The biaxial strain in the (001) plane at which YSc2InN4 (Pmm2) attains a prescribed volume per atom

The question considered here is which biaxial strain in the (001) plane brings the volume per atom of YSc2InN4 (Pmm2) to 12.886 Å³, to within 0.020 Å³. It is answered by calculations in SIESTA with PBEsol. Runs were possible at 0, +0.8, +1.6 and +2.4 % only, and the discussion below is confined to these settings.

As a starting point, the calculation at 0 % gives 12.430 Å³. At +0.8 %, the calculation gives 12.577 Å³. This setting was selected because the preceding value was too low and because stretching a crystal usually gives it more volume. Linear estimation from the two latest runs suggests a setting of about +2.48 %. The nearest available choice, +2.4 %, is calculated next and yields 12.879 Å³. This is sufficiently close to the target value of 12.886 Å³, and the search ends here.